Finding the biaxial strain in the (001) plane that gives FeNi6Pd (P4/mmm) a chosen volume per atom

At which biaxial strain in the (001) plane does FeNi6Pd (P4/mmm) reach a volume per atom of 11.639 Å³, within 0.010 Å³? We answer this with EAM calculations in LAMMPS 22 Jul 2025. Only the settings 0, +1.5, +3 and +4.5 % are available for runs.

At +3 %, the first result is 11.714 Å³. Next comes +1.5 %, chosen because stretching a crystal usually gives it more volume and the value so far is too high. This run gives 11.640 Å³. Since this falls within the tolerance, no further run is needed.